Calculations with PBE in VASP 6.6.1 are used to find the pressure at which OsAsP (Pmn2_1) has a density of 10.362 g/cm³, within 0.020 g/cm³. Calculations can be performed at 0, 2, 4, 6 and 8 GPa only.

At 0 GPa, the first run yields 10.137 g/cm³.
It is known that pressure raises the density. As the value so far is too low, 2 GPa is the appropriate next setting. It yields 10.245 g/cm³.
The linear estimate from the last two runs is about 4.2 GPa. The run at 4 GPa, the closest available setting, gives 10.349 g/cm³.
The result matches the target 10.362 g/cm³ within the tolerance, so no further runs are needed.